# MoSe2 (P6_3/mmc): the biaxial strain in the (0001) plane at which a target minimum direct gap is reached

This page records a search for the biaxial strain in the (0001) plane that gives MoSe2 (P6_3/mmc) a minimum direct gap of 2.19 eV, within 0.02 eV. All runs were made with HSE06@PBE in GPAW. Prior to these calculations, the structures were relaxed with PBE+D3(BJ). No settings other than -1.5, 0, +1.5 and +3 % are accessible for the runs.

A starting run at +3 % yields 1.73 eV. Too low a value was returned by the first run, made at an extreme setting. This left settings on a single side, of which +1.5 % was taken next. It gave 1.88 eV.

From a straight line through the last two results, the target is expected near -1.6 %. The run is made at -1.5 % and gives 2.19 eV. With this, the target of 2.19 eV is met within the tolerance, and the search is ended.